The goal is to find the strain along [0001] under uniaxial stress that gives Cd3TeSe2 (P3m1) a minimum direct gap of 0.477 eV, within 0.006 eV. Calculations with r2SCAN in VASP are used for this. A relaxation with PBEsol was done first. The calculations here use the resulting structures. The set of possible settings is 0, +0.75, +1.5 and +2.25 %, and no others can be run.

The first run, at 0 %, gives 0.606 eV. A value above the target at the end of the range leaves only one direction open. The run with +1.5 % comes next and gives 0.526 eV. The last two runs define a straight line. This line reaches the target at roughly +2.42 %. The run at the nearest setting, +2.25 %, gives 0.480 eV. This result is within the tolerance of the target. The search ends here.